### Finding the volume per atom at which CuO (zinc blende) reaches a target pressure

The aim is to find the volume per atom at which CuO (zinc blende) has a pressure of 9.9 GPa, within 1.0 GPa. Each run is a PBE calculation in the unnamed code. Runs are possible at 10.882, 11.564, 11.568 and 12.605 Å³ only.

Run 1, at 11.564 Å³: 0.1 GPa. Value too low. The correction follows from the fact that a smaller volume means a higher pressure, so 10.882 Å³ is run next and gives 9.8 GPa. This matches the target within tolerance. Two runs in total.